Among 11 crystals of space group Cc that contain nitrogen, the aim is to find one with a band gap of 1.062 eV, within 0.200 eV, by calculating the band gap with PBEsol in Quantum ESPRESSO for one candidate after another.

For each candidate, earlier calculations give the mean nearest-neighbour distance shown in the table.

| candidate | mean nearest-neighbour distance (Å) |
|---|---|
| Zn3GaBN4 | 1.754 |
| TiMoN2 | 2.128 |
| RuWN2 | 2.030 |
| GeCN2O | 1.504 |
| Ge2SiN4 | 1.783 |
| Zn3AlGaN4 | 1.877 |
| Si2GeN4 | 1.754 |
| AsNO | 1.768 |
| SbNO | 1.948 |
| TiSiN2O | 1.710 |
| PNO | 1.581 |

The choice is guided by earlier results for crystals of space group Cc that contain nitrogen: in these, a larger mean nearest-neighbour distance mostly comes with a smaller band gap.

To begin with, TiSiN2O is calculated and yields 2.508 eV. That is too high, so a crystal with a larger mean nearest-neighbour distance comes next: Zn3AlGaN4, whose mean nearest-neighbour distance is 1.877 Å. It gives 0.924 eV. Since this is within the tolerance of the target value, this crystal is the one that was looked for, found after two runs.